We look for the thickness of a film with (11-20) faces at which Mg4TeSeS2 (P3m1) has a minimum direct gap of 2.575 eV. A difference of 0.040 eV is allowed. The runs use PBEsol in GPAW 26.7.0. Only a fixed set of settings can be used. These are 4.2, 6.3, 8.4 and 10.5 Å.

We begin with 4.2 Å and obtain 3.150 eV. The first run used the setting at one end of the range, and its result was too high. Only settings on one side remain. The next run uses 8.4 Å and gives 2.459 eV. The target lies between the results at 4.2 Å and 8.4 Å. So we try 6.3 Å, which lies between them. It gives 2.583 eV. The result lies within the tolerance of the target value. We stop.